**Which biaxial strain in the (0001) plane brings the in-plane stress of Zn6SeS5 (P3m1) to a set value**

At which biaxial strain in the (0001) plane does Zn6SeS5 (P3m1) have an in-plane stress of 2.2 GPa, within 0.2 GPa? To find out, we run PBEsol calculations in VASP 6.6.1 at several settings. Here the available settings are -1.5, -0.75, +0.75 and +1.5 %, and results exist for no others.

At −1.5 %, the first run gives a value of −2.4 GPa. As the value we have is too low, we use the fact that more stretching needs more tensile stress to decide where to go next. This points to −0.75 %, for which the calculation gives −1.2 GPa. Taking the last two runs as points on a straight line puts the target at roughly +1.38 %. Running at +1.5 %, as near to that as the settings allow, gives 2.2 GPa. That is close enough to the target, and the search is complete after three runs.